Locating the target density of states near the Fermi level in a screen of crystals of two elements

Goal: find which of 13 crystals of two elements has a density of states near the Fermi level of 0.192 states/eV per atom, within 0.030 states/eV per atom. Candidates are calculated one at a time with PBE in ABINIT. Structures come from an earlier relaxation with r2SCAN. The candidates and their known mean atomic masses are listed below.

| candidate | mean atomic mass (u) |
|---|---|
| WN (wurtzite) | 98.92 |
| LiAl (Fd-3m) | 16.96 |
| OsB2 (Pmmn) | 70.62 |
| TiCd (P4/nmm) | 80.14 |
| TiAg (P4/nmm) | 77.87 |
| NbN (WC type) | 53.46 |
| NbAg (P4/mmm) | 100.39 |
| NbRh (Pmma) | 97.91 |
| SiC (WC type) | 20.05 |
| WN (zinc blende) | 98.92 |
| Si3Sn (Pmma) | 50.74 |
| ZnAl (Fd-3m) | 46.18 |
| ScBe5 (P6/mmm) | 15.00 |

In earlier results for crystals of two elements, the density of states near the Fermi level is mostly higher where the mean atomic mass is higher. This is used to pick candidates.

Run 1, NbN: 0.114 states/eV per atom.

Since the value is too low, we pick OsB2, whose mean atomic mass is higher at 70.62 u. The result is 0.203 states/eV per atom.

The target of 0.192 states/eV per atom is met, and the search ends with this crystal.